Search over 13 crystals that contain lead. Target mean nearest-neighbour distance: 1.987 Å within 0.040 Å. Each candidate is a separate rSCAN calculation in VASP.

Already available for all candidates: the mean atomic mass.

```
candidate            mean atomic mass (u)
Al2SnPbO6 (P4/mmm)                  47.59
TaPbNO2 (P4/mmm)                    86.83
HgPtPb4 (I422)                     204.08
Ca3PbO (Pm-3m)                      68.69
CaPb2 (P6_3/mmc)                   151.49
LiPb (CsCl type)                   107.07
Hf2SnPb3O9 (Amm2)                   82.75
CdPbTeS (P4/mmm)                   119.82
TiSnPb2O6 (P4/mmm)                  67.70
Mg4PbAs2P2 (P4/mmm)                 57.36
Pb4Se3S (Pm-3m)                    137.22
VPbNO2 (P4/mmm)                     60.83
Sn4Pb2Se3S3 (Pm)                   101.86
```

The search relies on earlier results for crystals that contain lead. In these, the mean nearest-neighbour distance is mostly larger where the mean atomic mass is higher. The first candidate is Ca3PbO. Its mean nearest-neighbour distance comes out as 2.624 Å. That is too high. Next comes a crystal with a lower mean atomic mass: Al2SnPbO6, at 47.59 u. It gives 1.985 Å. This crystal fits. The search is complete after two runs.